Searching crystals that contain zinc for a chosen effective electron mass

We look for a crystal among 11 crystals that contain zinc whose effective electron mass is 0.716 mₑ, within 0.010 mₑ. The effective electron mass is calculated with PBEsol, using Quantum ESPRESSO 7.5, for one candidate after the other. We start from the band gap of each candidate, which earlier calculations have already provided:

\begin{tabular}{lrr}
\hline
candidate & structure & band gap (eV) \\
\hline
ZnCd3Se2S2 & Cm & 0.8 \\
ZnCdC2O6 & R32 & 3.1 \\
Mg2Zn2CdS5 & R3m & 1.7 \\
Zn3Hg2SeS4 & Imm2 & 0.4 \\
CaZnAsF & P4/nmm & 1.1 \\
Zn2HgSe2S & I-4m2 & 0.4 \\
Zn6AlGa2BN8 & P1 & 0.9 \\
MgZn4CdO6 & R3 & 0.9 \\
Zn5SeS4 & Cm & 1.8 \\
Cs6ZnSnS6 & Cm & 1.9 \\
MgZn2CdS4 & R3m & 1.6 \\
\hline
\end{tabular}

Among crystals that contain zinc, earlier results suggest that the effective electron mass is mostly larger when the band gap is larger. The search makes use of this trend.

For Zn2HgSe2S, the first candidate, the calculated effective electron mass is 0.047 mₑ.

Too low. The next choice is ZnCdC2O6, with a larger band gap of 3.1 eV, and it yields 0.710 mₑ.

Since this is close enough to 0.716 mₑ, we have found the crystal and stop here after two runs.